Screening crystals of the CsCl type that contain indium for a chosen elastic constant C44

Which of 10 crystals of the CsCl type that contain indium has an elastic constant C44 of 44.0 GPa, within 2.0 GPa? The elastic constant C44 is computed one candidate at a time with PET-OMat-S in UPET.

Previous calculations provide the volume per atom for each candidate, listed below.

```json
[
  {"candidate": "InNi", "volume per atom (Å³)": 15.59},
  {"candidate": "InPb", "volume per atom (Å³)": 29.98},
  {"candidate": "InRu", "volume per atom (Å³)": 16.93},
  {"candidate": "CaIn", "volume per atom (Å³)": 28.92},
  {"candidate": "LiIn", "volume per atom (Å³)": 19.76},
  {"candidate": "GdIn", "volume per atom (Å³)": 27.51},
  {"candidate": "InCo", "volume per atom (Å³)": 15.25},
  {"candidate": "InRh", "volume per atom (Å³)": 16.97},
  {"candidate": "LaIn", "volume per atom (Å³)": 31.08},
  {"candidate": "InPt", "volume per atom (Å³)": 18.28}
]
```

Going by past results for crystals of the CsCl type that contain indium, those with a larger volume per atom mostly show a lower elastic constant C44, and the candidate is chosen accordingly.

First candidate InRh, result 71.2 GPa. Since the value is too high, the next candidate is GdIn, whose volume per atom is larger (27.51 Å³). Result: 43.5 GPa. It matches 44.0 GPa, which ends the search after two runs.